To determine at which pressure the minimum direct gap of CsRbPb2I6 (P4/mmm) comes to 0.78 eV (within 0.04 eV), we performed a series of RPBE calculations with VASP. The geometries were taken from earlier relaxations performed with PBEsol. Runs can be carried out only at 0, 1.5, 3, 4.5 and 6 GPa, with no intermediate settings.

At 6 GPa, the initial run returns 0.57 eV. With the first run placed at one end of the range of settings and its result too low, all remaining candidates lie on a single side. Among them, 4.5 GPa comes next, and it gives 0.66 eV. According to a linear estimate from the last two runs, the target is reached at about 2.5 GPa. At 3 GPa, the closest available setting, we find 0.84 eV. Between the neighbouring settings 3 GPa and 4.5 GPa, the result passes through the target of 0.78 eV, yet neither of them lies within the tolerance. The setting 3 GPa comes closest, giving 0.84 eV, and a straight line between the two results reaches the target at about 3.5 GPa.